**Finding the pressure that gives B6PN5 (P-6m2) a chosen mean nearest-neighbour distance**

The aim is to find the pressure at which B6PN5 (P-6m2) has a mean nearest-neighbour distance of 1.5157 Å, to within 0.0006 Å. Each trial setting is calculated with r2SCAN+D3(BJ) using VASP 6.6.1. Runs are available at 0, 2, 4 and 8 GPa and at no other settings.

We begin at 2 GPa and obtain 1.5243 Å.

The value obtained so far is too high. Since pressure usually brings the atoms closer together, the next run uses 4 GPa, which gives 1.5213 Å.

The linear estimate from the last two runs is about 7.7 GPa. The nearest setting we can use is 8 GPa, and it gives 1.5161 Å.

This is within the tolerance, so the search is complete.